We search for the strain along [110] under uniaxial stress that gives CdTe (zinc blende) a volume per atom of 34.75 Å³ within 0.01 Å³. The volume per atom is calculated with PBE+D4 in VASP 6.6.1. Only the settings 0, +0.8, +1.6 and +2.4 % are available for calculation.

A first calculation at 0 % gives 34.60 Å³.
The search has so far given a value that is too low. We used the fact that stretching a crystal usually gives it more volume to choose the next setting. That setting is +0.8 %. The result is 34.67 Å³.
From a straight line through the last two results, the target lies at about +1.71 %. The next run is at +1.6 % and gives 34.75 Å³.
The target is met at +1.6 %, with 34.75 Å³. In total, three runs were made.